Among 11 silicon-doped crystals that contain phosphorus, we looked for a crystal whose substitution energy came to 1.82 eV, to within 0.05 eV, running PET-OMat-S in UPET 0.3.1 for one candidate at a time. From earlier calculations we already had the change in volume per atom of each candidate, listed below.

| candidate | crystal structure | defect | change in volume (%) |
|---|---|---|---|
| Al4In2As5P | P3m1 | Si-doped, cell of 36 atoms | −0.1 |
| AlInP2 | P3m1 | Si-doped, cell of 36 atoms | −0.5 |
| Ga3AsP2 | P3m1 | Si-doped, cell of 24 atoms | 0.8 |
| Y2PCl3 | P4/mmm | Si-doped, cell of 24 atoms | 1.5 |
| Ga7Sb3As3P | P1 | Si-doped, cell of 28 atoms | −0.1 |
| Al2Ga2As3P | Pm | Si-doped, cell of 32 atoms | −0.5 |
| SrZn2P2 | P-3m1 | Si-doped, cell of 30 atoms | 0.7 |
| Ca2SnPCl3 | P4/mmm | Si-doped, cell of 28 atoms | 1.0 |
| Hf3Ru3As2P | P-6 | Si-doped, cell of 27 atoms | −0.6 |
| NbP | Imm2 | Si-doped, +0.75% biaxial strain in the (100) plane, cell of 36 atoms | 0.2 |
| Al4GaP5 | I-4 | Si-doped, cell of 30 atoms | 1.2 |

The choice was guided by earlier results for silicon-doped crystals that contain phosphorus, where those with a larger change in volume per atom mostly also had a higher substitution energy.

We picked Si-doped Al2Ga2As3P to start with, and it came out at 1.05 eV. To bring the value up, the next pick had a larger change in volume per atom. It was Si-doped NbP, whose change in volume per atom was 0.2 %, and the result was 1.58 eV. From the last two results, a straight line gave about 0.5 % as the change in volume per atom to aim for. Among the remaining crystals Si-doped SrZn2P2 was closest, at 0.7 %, and it gave 1.84 eV. That matched 1.82 eV, which made this the crystal we had been after.